Using LDA in CP2K, we looked for the share of Ge replaced by In at which the lattice parameter a of GeSeS (P-3m1) equals 3.4810 Å to within 0.0009 Å. Because runs can only be done at 0, 4.17, 7.14 and 12.5 %, the question has to be settled at one of these settings.

A first run at 7.14 % comes out at 3.4720 Å.

That is below the target. To see which way the value moves, we also ran at 0 % and obtained 3.4635 Å.

A straight line through the last two runs reaches the target at about 14.7 %. The nearest available setting is 12.5 %, and it gives 3.4816 Å.

This lies within the tolerance of the target, so the search ends here, after three runs.